Screening of crystals of three elements for a target density

Among 12 crystals of three elements, a crystal with a density of 5.12 g/cm³ within 0.20 g/cm³ is sought. The density is calculated for one candidate at a time, with SevenNet-0 in SevenNet 0.13.0. For every candidate, the mean atomic mass is available in advance, as listed here.

```
candidate         mean atomic mass (u)
ZrSi3O8 (Pm)                        25
ZrNiGe2 (Pmn2_1)                    74
KInS2 (R-3m)                        55
In2SbP (P3m1)                       96
Ti6C5N (P-3m1)                      30
MgGeN2 (P2_1/c)                     31
Gd2AuSn4 (P-4m2)                   141
In4AsP3 (P-43m)                     78
RbAlO2 (Pna2_1)                     36
TiVO4 (P2_1/c)                      27
Sb4Te3Se3 (C2/m)                   111
KScBr4 (Cmmm)                       67
```

The choice is guided by earlier results for crystals of three elements, in which a higher mean atomic mass mostly came with a higher density.

1. For KInS2, the first candidate, a density of 3.65 g/cm³ is obtained.
2. A higher mean atomic mass is sought because the last value is too low. The candidate In4AsP3 (78 u) is taken and gives 4.82 g/cm³.
3. As the last value lies below the target, In2SbP, with a higher mean atomic mass of 96 u, follows. It yields 5.05 g/cm³.

The crystal sought is thereby found, and no further candidates are examined.